For AlInSbP (Pmm2), we seek the biaxial strain in the (010) plane at which the in-plane stress equals 0.828 GPa within 0.200 GPa, using SevenNet-l3i5+D3(BJ) calculations in SevenNet 0.13.0. For reference, the available settings are -1.5, -0.75, +0.75 and +1.5 %, and no others.

The search starts at +1.5 %, with a result of 1.695 GPa. It is known that more stretching needs more tensile stress. With the current value too high, the next setting to try is +0.75 %, which yields 0.851 GPa. With this, the target of 0.828 GPa is reached within the tolerance, and no further runs are needed.